### Finding the share of Na replaced by Li that gives NaI (rock salt) a chosen lattice parameter a

The aim here is to find the share of Na replaced by Li at which the lattice parameter a of NaI (rock salt) reaches 6.297 Å, to within 0.020 Å. This was done with calculations using PBE+D3 in SIESTA. For this part of the report, the only settings that could be modelled were 0, 25, 75 and 100 %.

I started at 0 %, which gives 6.406 Å.

The first run used the setting at one end of the available range, and the value it gave was too high. This meant that only the settings on one side of it were left to try, so the next run used 25 %, which gave 6.310 Å.

Since this is within the tolerance, the search stopped at this point, having taken two runs.